### Finding a crystal with a set band gap among crystals that contain indium

The aim is to find, among 12 crystals that contain indium, a crystal with a band gap of 0.552 eV, to within 0.050 eV. Each candidate is calculated in turn with PBE in the unnamed plane-wave code. The table below lists the volume per atom of every candidate, taken from earlier calculations.

<table>
<tr><th>candidate</th><th>structure</th><th>volume per atom (Å³)</th></tr>
<tr><td>Al3Ga4InAs8</td><td>P3m1</td><td>24.293</td></tr>
<tr><td>Al3In2BN6</td><td>Cm</td><td>11.429</td></tr>
<tr><td>Sc3InN4</td><td>C2/m</td><td>11.868</td></tr>
<tr><td>GaIn2SbP2</td><td>I4mm</td><td>22.876</td></tr>
<tr><td>InHg</td><td>WC type</td><td>27.151</td></tr>
<tr><td>Mg2InAgSe4</td><td>Cm</td><td>27.950</td></tr>
<tr><td>GaInO3</td><td>P6_3/mmc</td><td>11.973</td></tr>
<tr><td>InSn</td><td>P4/mmm</td><td>27.776</td></tr>
<tr><td>ScInN2</td><td>P4/nmm</td><td>12.276</td></tr>
<tr><td>AlIn2P3</td><td>P3m1</td><td>24.476</td></tr>
<tr><td>GaInSe3</td><td>P6_3/mmc</td><td>25.888</td></tr>
<tr><td>AlGa2In2Sb5</td><td>R3m</td><td>32.625</td></tr>
</table>

Among crystals that contain indium, a larger volume per atom has mostly gone with a smaller band gap in earlier results. This guides which candidate I try next.

The search begins with InHg, with a band gap of 0.000 eV. Since the value falls short, I move to a smaller volume per atom and choose GaIn2SbP2 (22.876 Å³). The result is 0.000 eV. Below the target, so the next candidate should have a smaller volume per atom. ScInN2, at 12.276 Å³, gives 0.552 eV. The result is close enough to 0.552 eV. I take this crystal as the answer.